How to find the share of Te replaced by S that gives ZnHgTeSe (P3m1) a wanted density

Here we search for the share of Te replaced by S that gives ZnHgTeSe (P3m1) a density of 6.593 g/cm³, with a tolerance of 0.020 g/cm³, by running r2SCAN+D3(BJ) calculations in the unnamed code. Runs are available at 0, 33.3, 66.7 and 100 % and at no other settings.

We start at 33.3 % and get 6.836 g/cm³. Since the value is too high and one run gives no direction, we probe at 100 %. This gives 6.585 g/cm³. That result is close enough to 6.593 g/cm³, and we can stop.